Using PBEsol in GPAW, I calculate the minimum direct gap of 14 crystals that contain gallium one by one until one comes to 2.047 eV, within 0.100 eV. For the structures themselves I relied on a prior relaxation with PBE.

The following table gives the known mean atomic mass of every candidate.

```
candidate   structure  mean atomic mass (u)
MgZnGa4O8       F-43m                    35
GaInSn2O6          R3                    52
Ga2InN3          Imm2                    49
AlGa2N3          P3m1                    35
YGa2InO6           R3                    44
AlGa3Cu4O8      P-3m1                    39
Al3GaO6            Cm                    25
Al7GaN8          P3m1                    23
GaAl3As4        P-43m                    56
AlGa4P5          Imm2                    46
GaBAs2            R3m                    58
Al5GaP6          P31m                    33
AlGa3AsP3        Amm2                    50
ScAlGa2N4          Pm                    33
```

Among crystals that contain gallium, earlier results show that a higher mean atomic mass mostly comes with a smaller minimum direct gap. So I use the mean atomic mass to decide which candidate to try.

1. My first calculation is for GaBAs2, which gives 0.215 eV.
2. The result is below the target. I therefore choose AlGa3Cu4O8, with a lower mean atomic mass of 39 u, and get 1.543 eV.
3. This is too low, so I take a crystal with a lower mean atomic mass next: Al5GaP6, whose mean atomic mass is 33 u. It gives 2.040 eV.

Al5GaP6 meets the target with 2.040 eV, after three runs.